Which of 12 crystals that contain platinum has a maximum zone-centre phonon frequency without LO shift of 241.1 cm⁻¹, to within 6.0 cm⁻¹? The maximum zone-centre phonon frequency without LO shift is calculated for one candidate after another with PBEsol in the unnamed code. Earlier calculations already provide mean nearest-neighbour distance for all candidates, summarised in this table.

| candidate | mean nearest-neighbour distance (Å) |
|---|---|
| Nb3AgPtW3 (Pmmm) | 2.760 |
| Hf2AlPt2Sb (I-42d) | 2.656 |
| Al3AgPtRh (P4mm) | 2.620 |
| YPtSn (half-Heusler) | 2.843 |
| Fe3Pt (P4/mmm) | 2.483 |
| Pt2RhIr (P3m1) | 2.681 |
| NiPtSi (I-4m2) | 2.374 |
| PtIrWMo (Pmm2) | 2.722 |
| Cu4Pt (Immm) | 2.511 |
| Ni2Pt (I4/mmm) | 2.492 |
| ScPtSb (half-Heusler) | 2.733 |
| Co2PtRuSi8 (Pmmm) | 2.325 |

Guiding the choice is a rule from earlier results for crystals that contain platinum: as mean nearest-neighbour distance rises, maximum zone-centre phonon frequency without LO shift mostly falls. The search begins with Al3AgPtRh, which gives 351.9 cm⁻¹. Since the result is above the target, YPtSn is chosen next for its larger mean nearest-neighbour distance of 2.843 Å. Its result is 175.3 cm⁻¹. From the last two results, a straight line points to a mean nearest-neighbour distance of about 2.760 Å. Closest to that is Nb3AgPtW3, with 2.760 Å, which gives 237.4 cm⁻¹. Being within the tolerance, this crystal concludes the search.